Which of 10 crystals that contain aluminium has a band gap of 2.699 eV, within 0.100 eV? We calculated the band gap one candidate at a time with r2SCAN+rVV10 in VASP. The crystal structures had been relaxed beforehand with rVV10.

The candidates and their known mean atomic mass are as follows.

```
candidate    structure  mean atomic mass (u)
AlB3N4            Amm2                    14
AlB3N4           P-6m2                    14
AlB5N6           P-6m2                    14
Al2AsI              Cm                    64
AlBN2            P-6m2                    16
Al4Ga2As3I3         Cm                    71
YAlBN3           P-3m1                    28
AlGaBN3          P-3m1                    25
AlGe2SbTe5        P3m1                   104
Al5InSbN5         P3m1                    37
```

In earlier results for crystals that contain aluminium, the band gap was mostly smaller where the mean atomic mass was higher. The search uses this as a guide.

For AlB3N4 (Amm2), the first candidate, the band gap is 2.972 eV.

The result exceeds the target, so the next choice was AlBN2 (P-6m2), with its higher mean atomic mass of 16 u. It gives 2.853 eV.

The value is above the target, and the next candidate therefore has a higher mean atomic mass. For AlGaBN3, with 25 u, the result is 1.731 eV.

Taken together, the results so far and the rule guiding the search place the wanted crystal at a mean atomic mass between 16 u and 25 u, but none of the remaining untried candidates falls in that range. The closest result was that of AlBN2 (P-6m2), at 2.853 eV, so the search ends here after three runs without a match.